The task is to find the pressure at which MoSn4S10 (P-3m1) has a mean nearest-neighbour distance of 2.557 Å, to within 0.002 Å. I use vdW-DF-cx in SIESTA for the runs. The available settings are 0, 2, 4 and 6 GPa. I cannot run the calculation at any other value.

I start at 6 GPa, which gives 2.536 Å. The value so far is too low. Since pressure usually brings the atoms closer together, I moved to 4 GPa, which gave 2.546 Å. Drawing a straight line through the last two points, I expect the target at about 1.8 GPa. The run at 2 GPa, the nearest setting, gives 2.556 Å. The search is complete after three runs, as the result falls within the tolerance.

All runs described so far are summarized below, listed in the order they were made.

| pressure (GPa) | mean nearest-neighbour distance (Å) |
|---|---|
| 6 | 2.536 |
| 4 | 2.546 |
| 2 | 2.556 |